At what strain along [1-100] under uniaxial stress does the Drude plasma energy of Ti (P6/mmm) come to 3.322 eV, within a tolerance of 0.006 eV? Calculations with PBEsol in Quantum ESPRESSO are used to find out. Calculations for this entry are available only at -1, -0.5, 0, +0.5 and +1 %.

The search begins at 0 %, where the result is 3.258 eV. The value is too low so far, and with a single data point the direction is not yet known. The second run, at −0.5 %, comes out at 3.306 eV. The direction is right but the distance too short. At −1 %, further along, the value comes out at 3.322 eV. The result lies within the allowed deviation from the target, so the search ends after three runs.